# Finding the pressure at which Ga2CuAgSe4 (I-4) reaches a target volume per atom

The volume per atom of Ga2CuAgSe4 (I-4) is to reach 22.694 Å³, within 0.100 Å³, by a suitable choice of pressure. Calculations with PBEsol in VASP 6.6.1 find it. We may compute the crystal at 0, 1.5, 3 and 6 GPa and at no other setting.

Run 1, at 1.5 GPa, gives 22.395 Å³.
The value is too low. We know that pressure lowers the volume per atom, so 0 GPa is the setting to try, and it yields 22.888 Å³.
The search ends without a match: 0 GPa and 1.5 GPa are neighbouring settings whose results bracket 22.694 Å³, yet both miss the tolerance. Closest is 0 GPa (22.888 Å³). Linear interpolation places 22.694 Å³ at about 0.6 GPa.